The task: among 9 crystals of space group R3m, find one with a volume per atom of 16.8 Å³, give or take 0.3 Å³. Each candidate is calculated separately with PET-MAD-S 1.6, using UPET. The candidates and their known mean atomic mass are as follows.

| candidate | mean atomic mass (u) |
|---|---|
| AlIn3AsN3 | 61.0 |
| V6Bi3Sb | 105.4 |
| B4As2PN | 29.8 |
| Li4CuAgBi2 | 77.1 |
| SrNb3C6 | 43.8 |
| AlBiO3 | 56.8 |
| Ga3In2N5 | 50.9 |
| Y2ScAlN4 | 38.2 |
| Ga2In2As3P | 78.1 |

Among crystals of space group R3m, a higher mean atomic mass has mostly gone with a larger volume per atom in earlier results, which tells us where to look.

1. The first candidate is Ga3In2N5. Its volume per atom comes out as 13.0 Å³.
2. Since the result is too low, Ga2In2As3P comes next. Its mean atomic mass of 78.1 u is higher. The calculation gives 25.0 Å³.
3. A straight line through the last two results puts the target at a mean atomic mass of about 59.5 u. Of the remaining candidates, AlIn3AsN3 comes nearest (61.0 u), and it gives 16.8 Å³.

The result is close enough, so the search can stop here with this crystal.